We ask at which strain along [001] under uniaxial stress the mean nearest-neighbour distance of Mn3Zn2Au (Cmmm) reaches 2.6592 Å, within 0.0008 Å, and answer this with calculations using PBEsol in GPAW 26.7.0. Only the settings -1.6, -0.8, 0, +0.8 and +1.6 % enter the calculations, so the answer must come from among them.

The search starts at 0 %, where the result is 2.6522 Å. The search now has a value that is too low. Because stretching a crystal usually moves its atoms apart, it turns to +1.6 %, and this run produces 2.6593 Å. The value now falls within the tolerance, which ends the search after two runs. The runs, interpolated, give exactly 2.6592 Å at about +1.577 %.